Screening of crystals that contain germanium for a given transverse speed of sound

Which of 14 crystals that contain germanium reaches a transverse speed of sound of 2.4 km/s, within 0.1 km/s? We answer by computing candidates in turn with PET-OMat-S in UPET.

The table below lists the known mean atomic mass of each candidate.

| candidate | mean atomic mass (u) |
|---|---|
| Zn2SiGeN4 (Pc) | 35.94 |
| Co2NiPtGe4 (Pm) | 82.77 |
| GdCrGe3 (P6_3/mmc) | 85.43 |
| Si8Ge3C5 (Cm) | 31.41 |
| Zr4Ni7Ge6 (Im-3m) | 71.27 |
| Be2SiGeAs4 (I-4) | 52.30 |
| Ti4AlGeC2 (P-6m2) | 39.39 |
| Si5GeSnC5 (Cm) | 32.65 |
| Ge3C (P-4m2) | 57.48 |
| Sc4Au4GeSn3 (P-43m) | 116.37 |
| HfMn3Fe3Si4Ge2 (P1) | 59.11 |
| Zn3Ge3B2C2 (P-6m2) | 45.97 |
| SiGeSn4N8 (Pm) | 49.12 |
| CoNi6IrSi4Ge4 (Pm) | 62.89 |

Previous results on crystals that contain germanium indicate that the transverse speed of sound is mostly lower where the mean atomic mass is higher. The search relies on this trend. The first candidate is Be2SiGeAs4. Its transverse speed of sound comes out as 3.5 km/s. Since the value is above the target, we try Co2NiPtGe4, with a higher mean atomic mass of 82.77 u. This gives 2.4 km/s. The search is complete after two runs, as this crystal meets the target within the tolerance.